The aim is to find the biaxial strain in the (010) plane at which Zn4S3O (Cm) has a volume per atom of 17.245 Å³, to within 0.050 Å³. The runs use PBE+D3(BJ) in VASP. Calculations can be done at -2.4, -1.2, 0, +1.2 and +2.4 % and at no other setting.

The first run, at -2.4 %, gives 17.027 Å³. The value so far is too low. Since stretching a crystal usually gives it more volume, the next setting to try is -1.2 %. It gives 17.234 Å³. Close enough to the target of 17.245 Å³. The search ends after two runs.